The share of S replaced by Se at which the Young's modulus of SiS2 (I-42d) comes to 40.7 GPa, within 0.5 GPa, is sought. Calculations were performed with PBE in VASP 6.6.1. No settings other than 0, 25, 50, 75 and 100 % were considered in the calculations.

First, a run at 50 % is performed, giving 39.7 GPa. This is too low, and the direction cannot be told from one run, so a second run is made at 25 %, giving 42.2 GPa. No setting met the tolerance. The target 40.7 GPa lies between the results for the neighbouring settings 25 % and 50 %, but neither result falls within the tolerance. The closest result, 39.7 GPa, was obtained with 50 %. A linear interpolation between the two results reaches the target at about 40 %.